# Selection from films with (001) faces that contain carbon by work function

Calculations with PBEsol in VASP 6.6.1 are performed on one candidate at a time to find which of 11 films with (001) faces that contain carbon has a work function of 3.752 eV, within 0.060 eV.

Values of the mean nearest-neighbour distance are available from earlier calculations for all candidates and are collected in the table below.

| candidate | crystal structure | film | mean nearest-neighbour distance (Å) |
|---|---|---|---|
| Nb2CN(001) | Pmmn | 18.8 Å | 2.16 |
| TaNb2CN2(001) | Immm | 14.0 Å | 2.14 |
| VC(001) | rock salt | 14.4 Å | 2.01 |
| Sr2AuC(001) | Cmcm | 7.5 Å | 2.67 |
| Mo2C(001) | Pbcn | 10.4 Å | 2.07 |
| ZrHf2C3(001) | Immm | 9.8 Å | 2.22 |
| Zr3CN2(001) | I4/mmm | 20.8 Å | 2.26 |
| Nb3CN2(001) | Immm | 4.7 Å | 2.13 |
| Hf3V2C5(001) | – | 12 Å, V at the surface | 2.10 |
| TiTa2C3(001) | I4/mmm | 13.2 Å | 2.13 |
| TiVC2(001) | – | 8 Å, Ti at the surface | 2.04 |

In earlier results for films with (001) faces that contain carbon, crystals with a larger mean nearest-neighbour distance were mostly found to have a smaller work function, and this was taken into account in choosing the next candidate. A value of 3.583 eV is found for the first candidate, ZrHf2C3(001). This result is too low, so a crystal with a smaller mean nearest-neighbour distance is taken next: Nb2CN(001), with a mean nearest-neighbour distance of 2.16 Å. It gives 3.529 eV. For Nb2CN(001), the result departs from the target rather than approaching it, which shows that the mean nearest-neighbour distance does not fully determine the outcome. The search proceeds. To raise the result, a crystal with a smaller mean nearest-neighbour distance is selected: Mo2C(001) (2.07 Å). Its calculation yields 3.730 eV. At 3.730 eV, Mo2C(001) lies within the tolerance, and three runs were required to find it.